This experiment determines, with PBEsol in GPAW 26.7.0, the thickness of a film with (100) faces at which Zr2CN (P4/nmm) has a work function within 0.01 eV of 3.18 eV. The available settings are limited to 4.9, 6.5, 8.2 and 9.8 Å, and each run uses one of these.

First setting: 9.8 Å. Result: 3.02 eV.

Since the result at the extreme setting was already too low, the search continues on the one remaining side with 8.2 Å, which gives 3.05 eV.

The change was in the right sense but too small. A run further along, at 4.9 Å, yields 3.18 eV.

This meets the target of 3.18 eV: at 4.9 Å the result is 3.18 eV, after three runs in all.